Goal: find the biaxial strain in the (0001) plane at which the mean nearest-neighbour distance of MoSeS (P-6m2) reaches 2.453 Å, within 0.001 Å. We run LDA calculations in GPAW 26.7.0. The only settings we can calculate are 0, +1, +2 and +3 %.

First run at 0 %: 2.440 Å. We know that stretching a crystal usually moves its atoms apart. With the value too low, the next setting is +2 %, and it returns 2.453 Å. That lies close enough to 2.453 Å, and the search ends after two runs.